**Search among crystals of space group C2/m for a target mean nearest-neighbour distance**

This section searches 9 crystals of space group C2/m for a mean nearest-neighbour distance of 2.27 Å, within 0.04 Å. Each candidate is calculated in turn with MACE-MPA-0 in MACE. Each candidate appears below with its known mean atomic mass.

```
candidate	mean atomic mass (u)
Fe3Ni2	56.98
KLaHf2O6	63.10
Ti3SiO8	24.97
ZrSiSn2O8	40.39
Si4Ge	36.99
CrMoB8	23.44
Li4GaIn2As	50.26
AgPS3	47.00
Au4Mo	176.77
```

Within crystals of space group C2/m, the mean nearest-neighbour distance is mostly larger where the mean atomic mass is higher. This rule from earlier results directs the search.

Candidate 1 is ZrSiSn2O8, with a mean nearest-neighbour distance of 1.92 Å.

The result is too low. So the search turns to a higher mean atomic mass. The choice is KLaHf2O6, at 63.10 u. Its result is 2.10 Å.

The value is below the target. The next candidate should have a higher mean atomic mass. Au4Mo has 176.77 u, and it gives 2.84 Å.

The search ends without a match. The results so far place the wanted mean atomic mass between 63.10 u and 176.77 u. None of the untried candidates has a mean atomic mass in that range. The closest result is that of KLaHf2O6, at 2.10 Å. The search used three runs in total.